# Adjusting the biaxial strain in the (001) plane to obtain a chosen minimum direct gap for TiGeO4 (I-4m2)

To find the biaxial strain in the (001) plane at which TiGeO4 (I-4m2) has a minimum direct gap of 2.543 eV, within 0.004 eV, a series of rev-vdW-DF2 calculations was run in CP2K 2026.2. Only the settings -2.4, -1.2, 0, +1.2 and +2.4 % were available for the runs.

Starting from +2.4 %, the first result is 2.522 eV. The opening run sat at one end of the available settings, and the value it produced was too low. The remaining candidates all lie on one side, so +1.2 % comes next. Its result is 2.534 eV.

According to a straight line through the previous two runs, the target lies at about +0.3 %. At 0 %, the setting closest to this, the calculation gives 2.556 eV. Both neighbouring settings, 0 % and +1.2 %, miss the tolerance, although the target of 2.543 eV lies between their results. The search therefore reports +1.2 % as the closest, with 2.534 eV. Interpolating linearly between the two results gives an estimate of about +0.7 %.